## Finding a target maximum zone-centre phonon frequency without LO shift among crystals of space group Cm

Which of 11 crystals of space group Cm has a maximum zone-centre phonon frequency without LO shift of 825.8 cm⁻¹, within 20.0 cm⁻¹? The maximum zone-centre phonon frequency without LO shift is calculated for one candidate at a time, with MACE-MPA-0 in MACE. The table below lists the mean nearest-neighbour distance of every candidate, taken from earlier calculations.

| candidate | mean nearest-neighbour distance (Å) |
|---|---|
| AlGa2As3 | 2.479 |
| LaBi3O8 | 2.160 |
| Lu2AlGaS5O | 2.306 |
| Al5BP3N3 | 1.963 |
| SnC7 | 1.538 |
| Al2GaIn2P5 | 2.424 |
| Ga6Sb5As | 2.622 |
| MgBe3O4 | 1.690 |
| CdCu2SiTe3Se | 2.514 |
| Al3In2CuO8 | 1.903 |
| Nb5Se3S | 2.625 |

Earlier results for crystals of space group Cm show that those with a larger mean nearest-neighbour distance mostly have a lower maximum zone-centre phonon frequency without LO shift. This guides the choice of the next candidate.

For Al2GaIn2P5, taken first, the result is 414.8 cm⁻¹. This is too low, so a crystal with a smaller mean nearest-neighbour distance is chosen next: Al3In2CuO8, with a mean nearest-neighbour distance of 1.903 Å. It gives 710.3 cm⁻¹. From the last two results, a linear estimate places the target near a mean nearest-neighbour distance of 1.699 Å. MgBe3O4, with 1.690 Å, is the nearest candidate left and gives 829.0 cm⁻¹. This agrees with the target of 825.8 cm⁻¹ within the tolerance, which identifies the crystal sought after three runs.